Which of 12 crystals of space group Pm has a density of 16.11 g/cm³, within 0.20 g/cm³? The density is calculated with PET-OMAD-S in UPET 0.3.1, one candidate at a time.

The following table gives the known mean atomic mass of every candidate.

```
candidate	mean atomic mass (u)
MgZn2CdO4	41.43
ZrNbRu2Si2	73.74
Nb2VSbO10	37.04
Cu3Ag3Sn2	93.96
Al2GaInSbAs3	73.13
Sc2ZnSnN4	41.25
Al2GaIn2As3P2	64.00
Sc4Ga3PN8	33.25
Cd3Pd3P2	89.80
ZnCd3Te2Se2	101.97
TaNbW2	160.38
Ga3InAs2P2	66.97
```

Earlier data on crystals of space group Pm show a tendency that helps here. Those with a higher mean atomic mass mostly also have a higher density, and the next candidate is chosen accordingly.

The search starts with Sc4Ga3PN8, which gives 4.48 g/cm³. That is too low, so the next candidate has a higher mean atomic mass: TaNbW2, with 160.38 u. It gives 16.11 g/cm³. The search ends with this crystal, after two runs.